### Selecting from crystals that contain magnesium by mean nearest-neighbour distance

Which of 9 crystals that contain magnesium has a mean nearest-neighbour distance of 2.833 Å, within 0.040 Å? The mean nearest-neighbour distance is calculated for one candidate at a time with HSE06 in the unnamed plane-wave code.

Each candidate is listed below together with its known mean atomic mass.

```
candidate,structure,mean atomic mass (u)
Mg2CdHg2Te5,Imm2,120.0
SrMg2As2,P-3m1,57.2
Y3MgO,Pm-3m,61.4
MgGeO3,Cmcm,29.0
Mg2ZnCd2S5,Imm2,49.9
Mg5SeS4,C2/m,32.9
MgCdTe2,P-6m2,98.0
MgTi2O5,Cmcm,25.0
MgCd5Te6,Pm,112.7
```

Among crystals that contain magnesium, a higher mean atomic mass has in earlier results mostly gone together with a larger mean nearest-neighbour distance. The search makes use of this tendency.

The first candidate is MgGeO3, with a mean nearest-neighbour distance of 1.924 Å. The value lies below the target. Moving to a higher mean atomic mass, the next choice is MgCd5Te6 (mean atomic mass: 112.7 u), with the result 2.827 Å. Since the value is sufficiently close to the target of 2.833 Å, this is the crystal that was being looked for. The search required two runs.